## Finding the biaxial strain in the (001) plane that gives Si5C (P2/m) its wanted volume per atom

For Si5C (P2/m), we search for the biaxial strain in the (001) plane that brings the volume per atom to 16.078 Å³, within 0.030 Å³. Each run uses r2SCAN in VASP. The available runs use -2.25, -1.5, -0.75 and 0 %, and nothing lies in between.

Starting at 0 %, we find 16.509 Å³.

At this point the value is too high. The next run uses −1.5 %, because stretching a crystal usually gives it more volume, and it gives 16.092 Å³. The search ends here, since the result matches 16.078 Å³ within the tolerance.